A screen of crystals that contain nitrogen for a chosen mean nearest-neighbour distance

Using VASP with r2SCAN+D3(BJ), we go through 12 crystals that contain nitrogen, one at a time, to find a mean nearest-neighbour distance of 2.2587 Å within 0.0300 Å.

The table below gives the known mean atomic mass of each candidate.

| candidate | mean atomic mass (u) |
|---|---|
| AlB3N4 (Imm2) | 14 |
| AlGa2B3N6 (P3m1) | 24 |
| B6AsN5 (Amm2) | 17 |
| AlB3N4 (P-6m2) | 14 |
| AlIn4As3N2 (R3m) | 74 |
| Al3B3AsN5 (Cm) | 22 |
| AlIn3N4 (Pm-3m) | 53 |
| AlB5P3N3 (Amm2) | 18 |
| InBPN (R3m) | 43 |
| B2SbN (Cmm2) | 39 |
| InB2N3 (R32) | 30 |
| Si3N4 (Fd-3m) | 20 |

For crystals that contain nitrogen, earlier results suggest a simple guide: a higher mean atomic mass usually comes with a larger mean nearest-neighbour distance. For B2SbN, the first candidate, we obtain 1.6309 Å. The value falls short, so we look for a higher mean atomic mass. AlIn4As3N2 has 74 u and gives 2.3271 Å. We need to come down, so we try a lower mean atomic mass: AlIn3N4 at 53 u, which gives 2.2664 Å. With this result within the tolerance, we have found our crystal after three runs in total.